We want to find the shear strain between [1-100] and [0001] at which TaB2 (P6/mmm) has a mean nearest-neighbour distance of 1.9719 Å, within 0.0010 Å. The runs are done with PBEsol, using the unnamed plane-wave code. The calculations are limited to a fixed set of settings, namely 0, +1.8, +3.6 and +5.4 %, and no values in between are available.

The first run, at 0 %, gives 1.9953 Å. With the first run at one end of the range and its value too high, there is only one direction left to search. +3.6 % comes next and yields 1.9801 Å.

A linear estimate from the last two runs puts the target at roughly +5.5 %. The nearest setting is +5.4 %, which gives 1.9722 Å. With this the target of 1.9719 Å is reached within the tolerance, and the search ends after three runs.